This section determines the biaxial strain in the (001) plane that brings the density of Zr3TiO8 (I-42m) to 5.49 g/cm³ within 0.01 g/cm³. The calculations use MACE-MPA-0 in MACE 0.3.16. Our calculations admit no settings other than -1.5, -0.75, 0, +0.75 and +1.5 %.

We begin at +0.75 % and obtain 5.33 g/cm³. So far the value is too low. Given that stretching a crystal usually lowers its density, the search turns to 0 %, where the calculation yields 5.39 g/cm³. The last two runs, joined by a straight line, point to roughly -1.25 %. We choose -1.5 %, the nearest available setting, and find 5.49 g/cm³. Here the result reaches the target of 5.49 g/cm³ within the tolerance, and the search ends.